### Screening crystals of the Cu3Au type for a given Fermi velocity

Which of these 11 crystals of the Cu3Au type has a Fermi velocity of 1.67 ×10⁵ m/s, within 0.20 ×10⁵ m/s? To find out, we calculate the Fermi velocity candidate by candidate, with PW91 in FLEUR. The crystal structures were not relaxed with the same method. That step had already been done with PBEsol.

For every candidate the mean atomic mass is known in advance, as listed below.

```
candidate  mean atomic mass (u)
Ni3Pt                     92.79
PdRu3                    102.41
CoCu3                     62.39
IrRu3                    123.86
TaCo3                     89.44
Fe3Ni                     56.56
Ta3Ag                    162.68
Ag3Sb                    111.34
Sc3Zn                     50.06
RhRu3                    101.53
AgMo3                     98.93
```

Earlier results for crystals of the Cu3Au type show that those with a higher mean atomic mass mostly have a higher Fermi velocity. We use this to guide the choice of candidates.

For IrRu3, the first crystal we calculate, the Fermi velocity is 6.71 ×10⁵ m/s.

This is too high, so we turn to a crystal with a lower mean atomic mass: Fe3Ni, whose mean atomic mass is 56.56 u. It gives 2.62 ×10⁵ m/s.

We are above the target, and a crystal with a lower mean atomic mass comes next: Sc3Zn, at 50.06 u. Its result is 1.78 ×10⁵ m/s.

That matches the target of 1.67 ×10⁵ m/s, so this is the crystal we wanted, and the search is complete after three runs.